Task: find, among 13 crystals that contain aluminium, a crystal whose effective electron mass is 0.23 mₑ (tolerance 0.01 mₑ). Method: rSCAN, program: GPAW, one candidate per run. Before these calculations, the structures were relaxed with PBE. For each candidate, the band gap is already available from previous calculations:

```
candidate            band gap (eV)
AlGaO3 (R-3)                   4.4
Al2GaBN4 (Pm)                  4.1
AlGaCu2Se4 (I-4)               0.8
AlGa4InAs6 (C222)              0.7
Al4As3P (P-43m)                1.7
AlCuS2 (I-42d)                 2.1
AlGaSbP (Pmm2)                 0.5
AlGaInN3 (P3m1)                1.1
Al2SbAs (P-4m2)                1.0
Al2CuAgS4 (I-4)                2.0
AlIn2As2P (Cm)                 0.9
Al4Sb2AsP (Pm)                 1.0
Li2Al2SiGe3O12 (P1)            4.3
```

Earlier results for crystals that contain aluminium show that those with a larger band gap mostly have a larger effective electron mass. This guides the choice of the next candidate. We start with AlGa4InAs6. The result is 0.04 mₑ. Too low, so a larger band gap is chosen: AlCuS2, at 2.1 eV. Result: 0.23 mₑ. This is the crystal that was looked for. The search took two runs.